Among 14 single layers, which one has an in-plane Young's modulus of 52.06 N/m, within 4.00 N/m? LDA calculations in GPAW 26.7.0 are run for one candidate at a time. Earlier calculations give the mean nearest-neighbour distance of each candidate:

| candidate | mean nearest-neighbour distance (Å) |
|---|---|
| WTe2 | 2.6882 |
| Sb2Te3 | 2.9829 |
| Si5C3 | 1.8462 |
| MoSeS | 2.4186 |
| Bi2Se3 | 2.8630 |
| WS2 | 2.3834 |
| SnTe | 2.8721 |
| SrSnI2F2 | 2.7262 |
| Sb | 2.7967 |
| C | 1.4108 |
| Bi2S3 | 2.7445 |
| Al2SeS | 2.3632 |
| ZrSeS | 2.5621 |
| InSe | 2.6110 |

For single layers, earlier results indicate that the in-plane Young's modulus is mostly lower where the mean nearest-neighbour distance is larger. The search uses this to decide which candidate to try.

WS2 is calculated first. It gives 153.59 N/m. Too high, so the search moves to a larger mean nearest-neighbour distance. SnTe has 2.8721 Å and gives 55.14 N/m. This crystal meets the target. Done.